## Worked exercise: searching crystals that contain silicon for a given minimum direct gap

Calculations with PBEsol in SIESTA 5.4.2, one candidate at a time, are used to find which of 14 crystals that contain silicon has a minimum direct gap of 1.558 eV, within 0.100 eV. The table below lists the candidates with their mean atomic mass, which is already known.

```
candidate              mean atomic mass (u)
SiGe3 (P-3m1)                         61.49
Li4Ti2SiPbO10 (P-4m2)                 28.82
SiGeSnO6 (P2)                         35.05
CdAg2SiSe4 (I-4)                      84.01
MgSiO3 (Pnma)                         20.08
Ge2SiN4 (I-42d)                       32.77
HfSiGeO6 (P2)                         41.69
SnSiO4 (P2_1/c)                       35.13
Si4GeC5 (I-4)                         24.50
HfPdSi (half-Heusler)                104.33
Ti2Si3C5 (R3m)                        24.00
CdSiP2 (I-42d)                        50.61
CdSiO3 (C2/m)                         37.70
HfSiO4 (P-3m1)                        45.10
```

We can be guided by a trend seen before in crystals that contain silicon: those with a higher mean atomic mass mostly have a smaller minimum direct gap.

Our first choice is Li4Ti2SiPbO10, which gives 1.991 eV.

The result is above the target. The next candidate should have a higher mean atomic mass, so we take SnSiO4 (35.13 u) and obtain 1.615 eV.

This is the crystal we were looking for, so the search ends after two runs.